Searching crystals that contain zirconium for a given formation energy

Which of these 12 crystals that contain zirconium reaches a formation energy of -1.88 eV/atom, within 0.10 eV/atom? We find out by running PBEsol in the unnamed plane-wave code on one candidate after another. We start from known values. Earlier calculations give the following mean nearest-neighbour distances:

| candidate | structure | mean nearest-neighbour distance (Å) |
|---|---|---|
| Zr2RuSi | P6_3/mmc | 2.7091 |
| Zr2CN | P-6m2 | 2.2829 |
| LuZrN2 | R-3m | 2.2930 |
| Zr2TiSn3O9 | Amm2 | 2.0040 |
| Zr2SiGeO8 | Cmm2 | 1.8739 |
| Lu3ZrS4 | Pm-3m | 2.6358 |
| ZrNiGe2 | P4/nmm | 2.5521 |
| ZrGeO4 | Pmn2_1 | 1.9425 |
| ZrHfSi2O8 | Cm | 1.7773 |
| ZrTiSi2 | Pmmm | 2.6949 |
| ZrCo2Pt2 | I4/mmm | 2.5556 |
| Zr3C2N | P-31m | 2.3088 |

We can use a trend from earlier results. For crystals that contain zirconium, the formation energy is mostly higher where the mean nearest-neighbour distance is larger.

The first candidate, Zr2TiSn3O9, comes out at -2.44 eV/atom. The value is too low. Going to a larger mean nearest-neighbour distance, the next candidate is LuZrN2 at 2.2930 Å, giving -1.96 eV/atom. That is within the tolerance, so the search is over.